Calculations at the MEAM level in LAMMPS 22 Jul 2025 were used to locate the pressure at which Al3Pt2 (P-3m1) attains a lattice parameter c of 5.0741 Å, to within 0.0080 Å. Runs can be carried out only at 0, 5, 10 and 20 GPa, with no intermediate settings.

The search starts at 0 GPa with a result of 5.1635 Å. So far the value is too high. It is known that pressure usually shortens the lattice parameters, and the search therefore continues with 5 GPa, for which we obtain 5.1171 Å.

A straight line through the last two runs reaches the target at about 9.6 GPa. The nearest available setting is 10 GPa, which gives 5.0776 Å. Since this is within the tolerance, the search is complete after three runs.